**Finding the biaxial strain in the (010) plane that gives SiGe (Pmma) a chosen maximum zone-centre phonon frequency without LO shift**

For SiGe (Pmma), we look for the biaxial strain in the (010) plane at which the maximum zone-centre phonon frequency without LO shift comes to 490 cm⁻¹, within 2 cm⁻¹. Each run is a calculation with LDA in CP2K 2026.2. Calculations are available only at the following settings: 0, +1, +2 and +3 %.

The search begins at +2 %, where the result is 464 cm⁻¹. This lies below the target. To learn which way the value moves, we add a run at 0 %, and it gives 491 cm⁻¹.

This is within the tolerance of the target, so the search ends here. An interpolation between the runs places a value of exactly 490 cm⁻¹ at roughly +0.07 %.